### A screen of crystals of two elements by minimum direct gap

This part of the data set asks which of 10 crystals of two elements has a minimum direct gap of 3.177 eV, within 0.200 eV. The minimum direct gap is calculated for one candidate at a time with LDA in GPAW. The calculations use structures that had first been relaxed with PBEsol.

Below, the candidates are listed with their mean atomic mass, which did not need to be calculated for the search.

```
candidate	mean atomic mass (u)
LiC (I4_1/acd)	9
SiO2 (P6_222)	20
MoSn2 (P6_222)	111
LiCl (rock salt)	21
Y2O3 (R-3c)	45
KC (I4_1/acd)	26
RuSi (P2_13)	65
K2S (antifluorite)	37
ZnS (P6_3mc)	49
In2O3 (R-3c)	56
```

Within crystals of two elements, previous results show an opposite trend between the two properties: as the mean atomic mass increases, the minimum direct gap mostly decreases. The next candidate is chosen with this in mind.

MoSn2 is calculated first, with a result of 0.303 eV.

To bring the result up, the search picks a crystal with a lower mean atomic mass: RuSi (65 u). It gives 0.306 eV.

Too low, so the next choice is KC, whose mean atomic mass is lower (26 u). The result is 3.101 eV.

This is the crystal that was looked for, found after three runs.